For InCuPt2 (P4/mmm), which strain along [100] under uniaxial stress gives a uniaxial stress of -1.3 GPa? A result within 0.3 GPa counts. We find out with PET-OMat-S in UPET. Pick from -2, -1, +1 and +2 %. Those are the only settings we can run.

The first try is at -2 %, and it gives -2.5 GPa. The last value was too low. Since more stretching needs more tensile stress, the right move is toward -1 %. The result there is -1.3 GPa. This is close enough to the target of -1.3 GPa, and we stop after two runs.